## Minimum optical phonon frequency of InAlN2 (P3m1) as a function of biaxial strain in the (0001) plane

A target minimum optical phonon frequency of 147.60 cm⁻¹, with a tolerance of 0.50 cm⁻¹, is set for InAlN2 (P3m1). The required biaxial strain in the (0001) plane is located by calculations with LDA in VASP. Only the settings -1.5, -0.75, 0, +0.75 and +1.5 % are available for runs.

A first run is made at 0 % and gives 144.57 cm⁻¹. This is too low, and one run does not show which way to go, so a second run is made at +1.5 %. It gives 149.06 cm⁻¹.

A straight line through the last two runs reaches the target at about +1.01 %. The nearest available setting, +0.75 %, gives 147.31 cm⁻¹. The target of 147.60 cm⁻¹ is thereby met within the tolerance. No further runs are needed.

All runs described above are listed below in the order in which they were made.

```
strain (%)  min. optical phonon at Γ (cm⁻¹)
0                                    144.57
1.5                                  149.06
0.75                                 147.31
```